Which of 16 crystals of four elements has a longitudinal speed of sound of 7.04 km/s, within 0.20 km/s? The longitudinal speed of sound is calculated with PET-OMat-S in UPET 0.3.1, one candidate at a time.

The candidates and their known mean atomic masses:

| candidate | structure | mean atomic mass (u) |
|---|---|---|
| Hf2Ti2VN5 | I4mm | 57.4 |
| Ga2In2SbAs3 | R3m | 89.5 |
| Al2Ga3BiAs4 | R3m | 77.2 |
| ScAl2BiO6 | R3 | 40.4 |
| Ge4SnTe4S | R3m | 95.2 |
| Hf2Ti2C3N | R-3m | 62.8 |
| Nb4MoCN4 | R3m | 53.6 |
| La2ScTiO6 | Pm | 46.7 |
| Cs4CdPb3Br12 | Im-3m | 111.2 |
| ZrTiPdSi3 | Amm2 | 55.0 |
| HfW2Si3Ge3 | I4mm | 94.3 |
| ZnCdHg4S6 | Cm | 97.7 |
| TiWSi2Ge2 | F222 | 72.2 |
| Zr2ZnInNi | Cmmm | 84.3 |
| FeNiPtW | P4mm | 123.4 |
| Na2Ta3MnO8 | R3m | 55.1 |

Earlier results for crystals of four elements show that those with a higher mean atomic mass mostly have a lower longitudinal speed of sound. This guides the choice of candidates.

The first candidate is TiWSi2Ge2. Its longitudinal speed of sound comes out as 6.25 km/s.

The result falls short of the target. Next comes Hf2Ti2VN5, whose mean atomic mass is lower at 57.4 u. Result: 6.95 km/s.

This crystal is the one sought, and the search stops after two runs.